Target: maximum zone-centre phonon frequency without LO shift of 760 cm⁻¹, tolerance 20 cm⁻¹, among 11 crystals that contain molybdenum. Maximum zone-centre phonon frequency without LO shift is computed per candidate, using PET-OMat-S in UPET 0.3.1. Mean nearest-neighbour distance of the candidates, from earlier calculations:

```
candidate          mean nearest-neighbour distance (Å)
TiAl4Mo (P2/m)                                  2.6651
NbCoMo (Ima2)                                   2.5298
Ti3NbMoN5 (I4mm)                                2.1175
W3Mo4 (R-3m)                                    2.7060
CoNiMo2Si2 (R-3m)                               2.4164
W3MoSi7Ge (Amm2)                                2.6126
WMoC (I4_1md)                                   2.0645
RuMoSi3Ge (P4mm)                                2.5377
Ag2Mo (Immm)                                    2.7029
TiMoSi3Ge (Amm2)                                2.6405
HfVMo2O8 (C222)                                 1.9931
```

The choice follows a trend seen before in crystals that contain molybdenum. A larger mean nearest-neighbour distance there mostly means a lower maximum zone-centre phonon frequency without LO shift.

First candidate: TiAl4Mo. Maximum zone-centre phonon frequency without LO shift: 363 cm⁻¹. Result too low. Next candidate Ti3NbMoN5, mean nearest-neighbour distance 2.1175 Å, smaller than before. Result 620 cm⁻¹. The result is below target, so HfVMo2O8, with a smaller mean nearest-neighbour distance of 1.9931 Å, is next. It gives 751 cm⁻¹. This crystal meets the target within tolerance. The search stops here.